**Finding the biaxial strain in the (0001) plane at which ScInN2 (R-3m) reaches a target density**

At which biaxial strain in the (0001) plane does the density of ScInN2 (R-3m) reach 6.70 g/cm³, within 0.02 g/cm³? Calculations with PET-OMAD-S in UPET 0.3.1 answer this. Runs can only be done at -2.4, -1.2, 0, +1.2 and +2.4 %. Nothing in between is available.

Starting at -2.4 %, the calculation returns 6.81 g/cm³. So far the result is too high. It is known that stretching a crystal usually lowers its density. This points to -1.2 % as the next setting, and it gives 6.70 g/cm³. This lies within the tolerance, and the search ends.